To find which of 8 sheets that contain nickel has a maximum atomic spin moment of 1.9 μB within 0.1 μB, calculations with PBE in SIESTA 5.4.2 were carried out candidate by candidate. Values of the mean nearest-neighbour distance, obtained in earlier calculations, are available for all candidates and are listed below.

```
candidate  mean nearest-neighbour distance (Å)
Ni2CuI6                                  2.758
FeNiO4                                   1.881
ZnNiPCl                                  2.291
NiBrCl                                   2.464
NiI2                                     2.757
NiIBr                                    2.641
NiCl2                                    2.415
NiBr2                                    2.552
```

Earlier results for sheets that contain nickel show that those with a larger mean nearest-neighbour distance mostly have a smaller maximum atomic spin moment. This relation was used to guide the choice of candidates.

The calculation for NiBrCl, taken first, gave 1.4 μB. Too low a result led to the choice of a crystal with a smaller mean nearest-neighbour distance, namely ZnNiPCl (2.291 Å), which yielded 1.2 μB. For ZnNiPCl, the value departed from the target, showing that the mean nearest-neighbour distance is not all that matters. The search went on. A crystal with a smaller mean nearest-neighbour distance was needed after this low value, and FeNiO4, at 1.881 Å, was calculated, giving 1.9 μB. The search was accordingly concluded, this crystal being the one that was looked for.